Which of 9 films that contain boron has a surface energy of 3.7 J/m², within 0.1 J/m²? The surface energy is calculated with LDA in CP2K, one candidate at a time. From earlier calculations, the mean nearest-neighbour distance is known for every candidate:

| candidate | crystal structure | film | mean nearest-neighbour distance (Å) |
|---|---|---|---|
| MoB(110) | I4_1/amd | 6.6 Å | 1.98 |
| AlBBiAs(11-20) | R3m | 3.9 Å | 2.16 |
| BP(110) | zinc blende | 4.8 Å | 1.91 |
| Al2In2BAs5(010) | Cm | 6.0 Å | 2.32 |
| LaCo2B2(100) | I4/mmm | 7.1 Å | 2.10 |
| BSbO4(100) | I-4 | 12.0 Å | 1.52 |
| ScBSe3(100) | I-4m2 | 5.4 Å | 2.21 |
| LaB6(110) | Pm-3m | 11.7 Å | 1.85 |
| B6P(10-11) | R-3m | 9.5 Å | 1.74 |

The choice is guided by earlier results for films that contain boron: those with a larger mean nearest-neighbour distance mostly have a lower surface energy.

For the first candidate, MoB(110), the result is 3.2 J/m². Since the result is too low, LaB6(110) is chosen for its smaller mean nearest-neighbour distance (1.85 Å). It gives 3.2 J/m². Too low. Next comes B6P(10-11), whose mean nearest-neighbour distance is smaller at 1.74 Å, and it gives 3.7 J/m². This is within the tolerance of the target, so this crystal is the one sought.